BeSe (zinc blende): setting the band gap by adjusting the pressure

To find the pressure at which BeSe (zinc blende) has a band gap of 2.52 eV (within 0.01 eV), I did a series of PBEsol runs with the unnamed plane-wave code. I should mention that I'm limited to -2, -1, 0, 0.3, 0.7, 1.5, 3, 5, 7.5 and 10 GPa, and runs at any other setting aren't possible.

To begin with I did a run at 0 GPa and got 2.47 eV. This falls short of the target. With only one point it is unclear in which direction to move, so the next run was at −1 GPa, which gave 2.49 eV. Drawing a straight line through the last two results gives about −2.50 GPa for the target. The closest setting I could use was −2 GPa, and there the result was 2.52 eV. That falls within the tolerance, so no further runs were needed.